**Search over strain along [0001] under uniaxial stress for a target volume per atom of CsNiCl3 (P6_3/mmc)**

The aim was to find the strain along [0001] under uniaxial stress at which the volume per atom of CsNiCl3 (P6_3/mmc) reached 26.02 Å³, within 0.03 Å³. This was determined by calculations with vdW-DF-cx in SIESTA. The calculations were restricted to -1.2, 0, +1.2 and +2.4 %, and no other settings were available.

Starting at −1.2 %, the calculation gave a value of 25.36 Å³. The current value was too low, and because stretching a crystal usually gives it more volume, the search turned to the side this implied. At +1.2 % the result was 25.78 Å³.

A straight line through the last two results reached the target at about +2.6 %. The nearest available setting was +2.4 %, which gave 26.01 Å³. As this was within the tolerance, the search stopped at that point.